We search 12 crystals of three elements for an effective electron mass of 0.32 mₑ within 0.04 mₑ, running SCAN in VASP 6.6.1 on one candidate after another. The structures are relaxed with r2SCAN first and then used as they are. We already know the minimum direct gap of each candidate from earlier calculations, listed here.

| candidate | structure | minimum direct gap (eV) |
|---|---|---|
| Li2PbF6 | P321 | 4.039 |
| AlInO3 | R-3c | 2.736 |
| ZrHf3O8 | P1 | 4.845 |
| ZnGa2S4 | I-4 | 2.865 |
| Si4GeSn | P3m1 | 0.582 |
| LaSc3Se6 | Imm2 | 1.007 |
| Hf3SnO8 | Amm2 | 3.642 |
| Zn2TeSe | Pm | 1.341 |
| Al3In5N8 | C2/m | 1.703 |
| TaSN | C2/m | 1.881 |
| SnSiO4 | Ima2 | 3.065 |
| Si3Sn9O16 | C222 | 1.506 |

Among crystals of three elements, those with a larger minimum direct gap mostly have a larger effective electron mass, according to earlier results. We use this to choose the next candidate. First, SnSiO4 yields 0.72 mₑ. The result exceeds the target. We move to a smaller minimum direct gap and take TaSN (1.881 eV), which yields 1.25 mₑ. The result for TaSN moves away from the target, against the rule of thumb, so minimum direct gap is not the only factor. The search continues. To bring the value down, we pick a crystal with a smaller minimum direct gap, Si4GeSn at 0.582 eV. It gives 0.31 mₑ. This crystal fits the target of 0.32 mₑ, and the search stops here.